Question: which of 12 crystals that contain antimony has a maximum atomic spin moment of 3.424 μB, within 0.080 μB? The maximum atomic spin moment is calculated with LDA in VASP, one candidate at a time.

Values of the mean nearest-neighbour distance from earlier calculations are given for each candidate in the table below.

```
candidate      structure  mean nearest-neighbour distance (Å)
MnSiSb2             P3m1                               2.5576
NdZnSbO           P4/nmm                               2.4855
SrMn2BiSb           P3m1                               2.6962
TbNiSb      half-Heusler                               2.6927
FePd6Sb           P4/mmm                               2.6940
Li3Ni2SbO6          C2/m                               2.0233
PrZnSbO           P4/nmm                               2.4932
CrSb2               Pnnm                               2.6306
Mn2Co4SnSb          R-3m                               2.5215
Co3Ni3Sb2           P4mm                               2.5528
ErNiSb      half-Heusler                               2.6834
BaMn2BiSb           P3m1                               2.7343
```

For crystals that contain antimony, earlier results indicate that the maximum atomic spin moment is mostly larger when the mean nearest-neighbour distance is larger. This is used to select candidates. The search begins with PrZnSbO, for which the calculated maximum atomic spin moment is 1.905 μB. This is too low, so a crystal with a larger mean nearest-neighbour distance is next: SrMn2BiSb, with a mean nearest-neighbour distance of 2.6962 Å. It gives 3.368 μB. This is within the tolerance of the target, so this crystal is the one sought.